A target volume per atom among crystals of space group R3m

We have 11 crystals of space group R3m and want one whose volume per atom is 14.5 Å³, plus or minus 0.8 Å³. One candidate at a time, we calculate it with PET-OMat-S+D3(BJ) in UPET.

Here's the mean atomic mass of each candidate, known before we start.

```
candidate	mean atomic mass (u)
BiSbTe2S	123.60
In2O3	55.53
BeCdSeS	58.11
MgZnBrN	45.90
CdSnTe2	121.58
GaInSb2	107.02
K4PbCS	58.24
ZnSnSe2	85.51
Y2Sc2AlN5	36.47
MgCdSe2	73.66
Zn3Cd2S5	58.13
```

Among crystals of space group R3m, a higher mean atomic mass has mostly gone with a larger volume per atom in earlier results, so we can use the mean atomic mass as a guide.

1. We start with GaInSb2, and its volume per atom comes out at 31.9 Å³.
2. The value is above the target, so we move to MgZnBrN, with its lower mean atomic mass of 45.90 u. It gives 14.8 Å³.

So this crystal is the match, and the search ends after two runs.